### A crystal with a chosen band gap among crystals that contain indium

This entry searches 10 crystals that contain indium for a band gap of 0.7 eV within 0.1 eV, calculating one candidate at a time by optB88-vdW in CP2K. From earlier calculations, the candidates have the mean nearest-neighbour distances shown here.

```
candidate          mean nearest-neighbour distance (Å)
InSe (C2/m)                                      2.730
KInSe2 (P-4m2)                                   2.782
ScInGe2Te5 (P3m1)                                2.893
Li2GaInS4 (I-4)                                  2.370
Y2GaInSe6 (P-3m1)                                2.790
Sc5In2N7 (C2/m)                                  2.241
In2SbAs (R3m)                                    2.743
GaInO3 (R3)                                      2.022
GaInAsCl (R3m)                                   2.643
GaInO3 (R3c)                                     2.000
```

For crystals that contain indium, earlier results show that a smaller band gap mostly comes with a larger mean nearest-neighbour distance. This guides my choice among the candidates. The first candidate is Li2GaInS4, and its band gap comes out as 2.3 eV. The value exceeds the target. Next comes ScInGe2Te5, with a larger mean nearest-neighbour distance of 2.893 Å, and it gives 0.0 eV. The linear estimate through the last two points is a mean nearest-neighbour distance of 2.734 Å. The nearest candidate still open is InSe, with 2.730 Å. The result is 0.7 eV. This crystal fits 0.7 eV, and it ends the search after three runs.